### Selection among point defects in crystals that contain copper by change in volume per atom

The aim is to find, among 10 point defects in crystals that contain copper, a crystal whose change in volume per atom equals 0.82 % to within 0.10 %. Candidates are evaluated successively by HSE12 calculations with the unnamed plane-wave code. Earlier calculations provide the distance to the site's neighbours for every candidate, as summarised in the following table.

```
candidate   crystal structure                      defect  mean distance to neighbours (Å)
GaCuO2                 Pna2_1  Al-doped, cell of 32 atoms                           1.7639
Cu4Pd                    C2/m  Au-doped, cell of 30 atoms                           2.6507
CuPd                CsCl type  Cd-doped, cell of 32 atoms                           2.6778
MgCu2O3                  Pmmn   C-doped, cell of 48 atoms                           1.9801
Cu2AgPS4               Pmn2_1  Pb-doped, cell of 32 atoms                           2.7537
LaCuO2                   R-3m                    12.5% Cd                           2.1261
CuAsS                    Pnma   N-doped, cell of 24 atoms                           1.9247
ZnCu2GeS4              Pmn2_1  Si-doped, cell of 32 atoms                           2.1415
Cu2ZnSnSe4                I-4   S-doped, cell of 40 atoms                           2.3657
GaCuTe2                 I-42d  Al-doped, cell of 40 atoms                           2.6280
```

For point defects in crystals that contain copper, prior data suggest that the distance to the site's neighbours and the change in volume per atom rise together: a larger distance to the site's neighbours mostly coincides with a larger change in volume per atom. This relation is used to guide the search.

1. The search starts with Al-doped GaCuO2, which gives -0.71 %.
2. The result being too low, the search proceeds to N-doped CuAsS, whose distance to the site's neighbours of 1.9247 Å is larger. It returns -3.75 %.
3. For N-doped CuAsS, the value departed from the target against expectation, so the distance to the site's neighbours alone does not determine the outcome. The search proceeds nonetheless. With the result too low, Au-doped Cu4Pd is selected for its larger distance to the site's neighbours (2.6507 Å). Its calculated value is 0.83 %.

This identifies the crystal sought, and no further candidates need to be examined.